We search 12 crystals that contain cobalt for a Debye temperature of 433 K, within 4 K, calculating one candidate at a time with EAM in LAMMPS 22 Jul 2025.

The table gives the mean atomic mass of each candidate, which we know from the start:

| candidate | mean atomic mass (u) |
|---|---|
| Co2PdPt (C2/m) | 104.8 |
| CoW7 (Im-3m) | 168.2 |
| CoNiCu2 (P3m1) | 61.2 |
| Fe3Co3Ni5Pt (Pm) | 69.4 |
| Fe2Co2NiPt (Amm2) | 80.6 |
| CoPdPt (I4mm) | 120.1 |
| CoAg (P4/nmm) | 83.4 |
| Co3Ni4Cu (P2/m) | 59.4 |
| CoAg3 (Pmm2) | 95.6 |
| CoNi6Pt (Fm-3m) | 75.8 |
| ZrCo2 (cubic Laves) | 69.7 |
| Fe9CoPdPt (Pm) | 71.9 |

Here the mean atomic mass helps us. For crystals that contain cobalt, earlier results show that a higher mean atomic mass mostly means a lower Debye temperature, so we pick candidates accordingly.

We try Fe9CoPdPt first and find 410 K. That lands too low. We choose Co3Ni4Cu, which has a lower mean atomic mass of 59.4 u, and get 434 K. So this is the crystal we are looking for, and we stop after two runs.